**Identification of a crystal with the required density among crystals that contain niobium**

The density is calculated with revPBE in SIESTA for one candidate at a time, until one of 13 crystals that contain niobium gives 5.9 g/cm³ within 0.3 g/cm³.

The mean atomic mass, already known for each candidate, is listed below.

\begin{tabular}{lr}
\hline
candidate & mean atomic mass (u) \\
\hline
Ti3NbN4 (P4/mmm) & 36.57 \\
LiNbO3 (R-3c) & 29.57 \\
SrNbO3 (cubic perovskite) & 45.70 \\
Zr3Ti4NbSi8 (Pmm2) & 48.92 \\
Zr2Nb2WC5 (R-3m) & 61.22 \\
NbVO4 (Cmmm) & 34.64 \\
TaNbMo2 (P2/m) & 116.44 \\
NbRu3O8 (Cmmm) & 43.68 \\
NbP (WC type) & 61.94 \\
NbMo2 (CdI2 type) & 94.94 \\
TaNb2VN4 (R3m) & 59.22 \\
NbWMo2 (P2/m) & 117.16 \\
TaNb3N4 (Imm2) & 64.46 \\
\hline
\end{tabular}

For crystals that contain niobium, earlier calculations indicate that the density is mostly higher where the mean atomic mass is higher. Candidates are selected with this in mind.

A density of 6.5 g/cm³ is obtained for NbRu3O8, the first candidate. Too high. A lower mean atomic mass is chosen next, that of Ti3NbN4 (36.57 u), which yields 6.0 g/cm³. With two runs made in total, this crystal is identified as the one sought.